Which of 8 crystals that contain silicon has a band gap of 0.68 eV, within 0.10 eV? The band gap is determined for one candidate at a time with VASP using HSE06. All crystals were first relaxed at the PBEsol level, and these structures were then used throughout.

For all candidates the mean atomic mass is available in advance, as the following table shows.

```
candidate            mean atomic mass (u)
Si2As2O (Cmc2_1)                    44.40
SiC (wurtzite)                      20.05
TiSiSn2O8 (P-1)                     36.78
Hf2SiSnO8 (I-4m2)                   52.65
Si2Sn (P3m1)                        58.29
Si2GeSn (Pmm2)                      61.88
MgCu2SiSe4 (Pmn2_1)                 61.92
InCuSi2O6 (C2/c)                    33.05
```

Earlier results for crystals that contain silicon show that those with a higher mean atomic mass mostly have a smaller band gap, and this trend guided the choice of candidates. The first calculation, for SiC, returns 3.18 eV. The value lies above the target, which points to a candidate whose mean atomic mass is higher. For Si2As2O, with 44.40 u, the result is 1.72 eV. A straight line through the last two points indicates a mean atomic mass of about 61.75 u, and Si2GeSn, whose mean atomic mass of 61.88 u is the nearest among the rest, returns 0.59 eV. As this result meets the target within the tolerance, this crystal is the one being looked for, and the search was complete after three runs.